The aim was to identify the thickness of a film with (010) faces at which Ge2TeS (Cm) has an ionisation energy of 5.306 eV, within 0.010 eV. To this end, HSE06 calculations were carried out with VASP 6.6.1. All calculations were performed on geometries previously relaxed with PBE. Only the settings 4, 8.1, 12.1 and 16.1 Å could be sampled in the calculations.

A first run at 4 Å gave 5.466 eV. The first run sat at the edge of the available settings and exceeded the target. The search therefore moved inward to 8.1 Å, where the result was 5.338 eV.

A further step in the same direction was taken to 12.1 Å, because the previous one had fallen short. This gave 5.299 eV. This result agrees with the target within the tolerance, so that no further runs were required.